What strain along [100] under uniaxial stress puts the transverse strain of MnCu2SnS4 (I-42m) at -0.32 %? Within 0.06 % is good enough. We try settings one by one with MACE-MPA-0 in MACE 0.3.16. The choices are -1.5, -0.75, +0.75 and +1.5 %. Those are the only settings we can run.

Start with -0.75 %. It comes out at 0.31 %. Right now we are too high. Here is the physics: a crystal that is stretched in one direction usually shrinks across it. That points to +0.75 %. The result is -0.32 %. Close enough to -0.32 %. We can stop.